### Which biaxial strain in its plane gives MoTe2 (single layer) the wanted minimum direct gap

At what biaxial strain in its plane does the minimum direct gap of MoTe2 (single layer) come to 1.085 eV within 0.008 eV? I determined this with r2SCAN calculations in GPAW. The available runs cover -1, -0.5, 0, +0.5 and +1 % and nothing in between.

The first run, at 0 %, gives 1.127 eV.

The value is too high. With a single run I cannot tell the direction, so I make a second run at -0.5 %, which gives 1.169 eV.

The linear estimate from the last two points is +0.50 %. I take +0.5 % as the nearest available setting. It gives 1.086 eV.

So the answer is +0.5 %, where the value is 1.086 eV, close enough to 1.085 eV. I needed three runs.